The aim is to find the biaxial strain in the (0001) plane at which the density of ZnCdO2 (P3m1) reaches 6.31 g/cm³, within 0.01 g/cm³, using SCAN calculations in VASP 6.6.1. The available settings are -1.5, -1, -0.5 and 0 %, and runs at settings in between are not possible.

Starting at 0 %, the calculation gives 6.25 g/cm³. The value so far is too low. Because stretching a crystal usually lowers its density, the next run uses −0.5 %, which gives 6.28 g/cm³. The linear estimate through the last two points is about −1.00 %. At −1 %, the nearest setting available, the result is 6.31 g/cm³. The search is complete after three runs, since the value meets the tolerance.